The question is at which pressure the density of Cd4SeS3 (Cm) reaches 5.356 g/cm³, within 0.020 g/cm³. I answered it with PBE+D3(BJ) calculations in GPAW 26.7.0. Only 0, 2, 4 and 6 GPa are available as settings for the runs, so intermediate values can't be checked directly.

I started at 0 GPa and got 5.032 g/cm³.

The current value is too low, and pressure raises the density. That makes 2 GPa the sensible next step. It gave 5.198 g/cm³.

Going by a straight line through the previous two points, the target should be near 3.9 GPa. At 4 GPa, the nearest setting on offer, the result is 5.349 g/cm³.

Good enough, as it's inside the tolerance, and the search ends there.